The goal: among 9 crystals that contain cadmium, find a formation energy of −0.6044 eV/atom. Within 0.0500 eV/atom is fine. The formation energy comes from MACE-MPA-0+D3(BJ), run in MACE 0.3.16, candidate by candidate.

First, the mean nearest-neighbour distance of each candidate. These come from earlier calculations.

| candidate | mean nearest-neighbour distance (Å) |
|---|---|
| Rb2CdSeSO6 (R-3m) | 1.954 |
| ZnCd3Te2Se2 (Cmm2) | 2.603 |
| Mg2ZnCdO4 (Pm) | 1.993 |
| Be3Cd3Se5S (P3m1) | 2.322 |
| Zn2Cd2TeSe3 (R3m) | 2.554 |
| Zn2CdSnO4 (Imm2) | 2.075 |
| CdBiS2Br (C2/m) | 2.661 |
| CdSb (Pbca) | 2.804 |
| In2CdSe3S (P1) | 2.557 |

Here is a useful trend. Among crystals that contain cadmium, when the mean nearest-neighbour distance is larger, the formation energy is mostly higher too. Earlier results show this. We follow it.

We start with Zn2CdSnO4. Its formation energy comes out at −1.1767 eV/atom. Too low. So next we want a larger mean nearest-neighbour distance. That's Zn2Cd2TeSe3, at 2.554 Å. It gives −0.5110 eV/atom. That's above the target. We go for a smaller mean nearest-neighbour distance: Be3Cd3Se5S, with 2.322 Å. Result: −0.6038 eV/atom. So this is the crystal we were looking for.